Finding a crystal of a chosen elastic constant C33 among crystals that contain lead

Sought: which of 12 crystals that contain lead has an elastic constant C33 of 223 GPa, within 7 GPa. The elastic constant C33 is calculated with PET-OMat-S in UPET 0.3.1, one candidate at a time.

Known mean nearest-neighbour distance of the candidates, from previous calculations:

```json
[
  {"candidate": "Nb2PbC (P6_3/mmc)", "mean nearest-neighbour distance (Å)": 2.4321},
  {"candidate": "Fe12SnPbBi2 (P-6m2)", "mean nearest-neighbour distance (Å)": 2.5543},
  {"candidate": "InPb (R-3m)", "mean nearest-neighbour distance (Å)": 3.4530},
  {"candidate": "Ge2SnPb (P-4m2)", "mean nearest-neighbour distance (Å)": 2.7270},
  {"candidate": "Ru4Ge3Pb (R3)", "mean nearest-neighbour distance (Å)": 2.5170},
  {"candidate": "Si3Pb3N8 (R3)", "mean nearest-neighbour distance (Å)": 1.8461},
  {"candidate": "CdPb2Te2Se (P-3m1)", "mean nearest-neighbour distance (Å)": 3.0962},
  {"candidate": "CaFe2PbO6 (P4/mmm)", "mean nearest-neighbour distance (Å)": 2.0887},
  {"candidate": "MgPbSeS (P3m1)", "mean nearest-neighbour distance (Å)": 2.6042},
  {"candidate": "CdPbSe2 (P6_3mc)", "mean nearest-neighbour distance (Å)": 2.7530},
  {"candidate": "GePb3C2 (I-4m2)", "mean nearest-neighbour distance (Å)": 2.4331},
  {"candidate": "Pb3TeSeS (P3m1)", "mean nearest-neighbour distance (Å)": 3.0922}
]
```

Earlier results for crystals that contain lead show that those with a larger mean nearest-neighbour distance mostly have a lower elastic constant C33. This was used to guide the choice. For Pb3TeSeS, taken first, the elastic constant C33 is 57 GPa. Too low. Next comes GePb3C2, whose mean nearest-neighbour distance is smaller (2.4331 Å). Result: 78 GPa. Below target, so the next candidate has a smaller mean nearest-neighbour distance: Si3Pb3N8 at 1.8461 Å, giving 301 GPa. From a straight line through the two latest results, a mean nearest-neighbour distance of about 2.0514 Å is expected to meet the target. CaFe2PbO6, with 2.0887 Å, is nearest among the remaining ones. Result: 221 GPa. This crystal is the one sought, and the search ends.